# Locating the strain along [11-20] under uniaxial stress that gives AlN (wurtzite) a chosen minimum direct gap

This brief seeks the strain along [11-20] under uniaxial stress that brings the minimum direct gap of AlN (wurtzite) to 6.59 eV within 0.01 eV, using GLLB-SC in GPAW. Structures come from an earlier relaxation with PBEsol. The choice of setting is confined to -1.5, -0.75, 0, +0.75 and +1.5 %.

At +0.75 %, the first result is 6.38 eV. As the value is too low and the direction is not yet known, the next run is at +1.5 %. It yields 6.31 eV. By a linear estimate the target lies at about −1.50 %. The nearest setting is −1.5 %, and it returns 6.59 eV. That meets the target of 6.59 eV within the tolerance, and the search stops after three runs.

All runs described above are listed below in the order in which they were carried out.

```
strain (%)  minimum direct gap (eV)
0.75                           6.38
1.5                            6.31
−1.5                           6.59
```